## Search over pressure for a wanted change in volume per atom of Al5AgS8 (F-43m)

At which pressure does the change in volume per atom of Al5AgS8 (F-43m) reach -2.8 % within 0.3 %? Determined by calculations with PBE+D3(BJ) in VASP 6.6.1. The available settings are limited to 3, 6, 9 and 12 GPa.

At 6 GPa: -5.6 %. The value is too low, and the direction is not yet known. A second run at 9 GPa gives -7.9 %. The last two runs, joined by a straight line, put the target near 2.3 GPa. At 3 GPa, the closest setting available: -3.0 %. The search is complete after three runs, as this result lies within tolerance.